Target: a lattice parameter a of 9.4242 Å for Ti5Se4 (I4/m), within 0.0100 Å. The share of Se replaced by S is varied. Runs use PET-OMAD-S in UPET. Runs are available only at 0, 25, 75 and 100 %.

Run 1 at 25 % gives 9.5714 Å.

The result is too high. One point does not give a direction. So the next run is at 75 %, giving 9.4283 Å. This is within the tolerance. The search ends.